Here we search among 10 crystals of space group R-3m that contain platinum for a crystal with a maximum atomic spin moment of 2.9 μB, give or take 0.1 μB. Each candidate is calculated separately with PBE in FLEUR. For these calculations we started from crystal structures that had been relaxed with PBEsol.

Earlier calculations have already provided the density of states near the Fermi level for every candidate, as shown in the table below.

| candidate | DOS within 0.2 eV of the Fermi level (states/eV per atom) |
|---|---|
| FeNi2Pt | 1.03 |
| Co2PtRh | 1.24 |
| Co2Ni2Pt | 1.20 |
| MnAl2CoPt4 | 0.79 |
| Ni3Pt | 1.54 |
| Fe3Ni4Pt | 1.00 |
| MnAl2FePt4 | 0.71 |
| MnAl2Pt4Ir | 0.59 |
| Fe2Ni2Pt | 0.83 |
| Ni2PdPt | 1.45 |

Earlier results for crystals of space group R-3m that contain platinum show that those with a higher density of states near the Fermi level mostly have a smaller maximum atomic spin moment, and we can use this to guide our choice.

For Ni2PdPt, the first candidate, the result is 0.8 μB. The result is too low. Following our rule, we turn to MnAl2CoPt4, which has a lower density of states near the Fermi level of 0.79 states/eV per atom, and obtain 3.6 μB. Estimate by straight line: density of states near the Fermi level ≈ 0.96 states/eV per atom. Next Fe3Ni4Pt (1.00 states/eV per atom): 2.6 μB. That falls short of the target, so we move to a lower density of states near the Fermi level and calculate Fe2Ni2Pt (0.83 states/eV per atom). The result is 2.7 μB. This is where the search finishes, and it finishes without finding the crystal we wanted. From what we have learned so far, and following the rule behind the search, its density of states near the Fermi level ought to fall between 0.79 states/eV per atom and 0.83 states/eV per atom. None of the remaining candidates has a density of states near the Fermi level in that interval, so no further runs are needed. For reference, the best result came from Fe2Ni2Pt, at 2.7 μB.